Using r2SCAN+rVV10 in the unnamed plane-wave code, we look for the biaxial strain in the (001) plane that brings the minimum optical phonon frequency of AsPO4 (Pnma) to 49.7 cm⁻¹, with a tolerance of 0.6 cm⁻¹. The available settings are limited to -2.4, -1.6, -0.8 and 0 %.

The first run, at 0 %, gives 61.1 cm⁻¹. The first run already used a setting at one end of the range, and its result came out too high. That leaves only the settings on one side, so the next run uses -0.8 %, which gives 60.9 cm⁻¹. The change helped but fell short, so we continue in the same direction to -1.6 %, which yields 55.9 cm⁻¹. Drawing a straight line through the last two results, we expect the target near -2.59 %. We take the closest available setting, -2.4 %, and get 49.3 cm⁻¹. This lies within the tolerance around the target of 49.7 cm⁻¹, and the search stops after four runs.